Aim: among 12 crystals of space group R3m that contain sulfur, find one with a density of 5.25 g/cm³, within 0.10 g/cm³. Candidates are calculated one by one with r2SCAN in GPAW.

Known in advance for every candidate is its mean atomic mass, given here.

```
candidate,mean atomic mass (u)
Cd3GeS4,67
ScCdSbS,78
InCdSbS,95
CdGeTeS,86
ZnCuTeS,72
KNbS3,46
Zn2SeS,60
NaCSN,20
Cd2SeS,84
Zn2TeS,73
IrHS2,64
Hg2SeS,128
```

In earlier results for crystals of space group R3m that contain sulfur, the density was mostly higher where the mean atomic mass was higher. This rule, limited to crystals of space group R3m that contain sulfur, informs the selection. First candidate: NaCSN. It gives 1.72 g/cm³. Since the value is too low, Cd2SeS is chosen for its higher mean atomic mass of 84 u. Its result is 5.17 g/cm³. This is the crystal in question, and the search ends.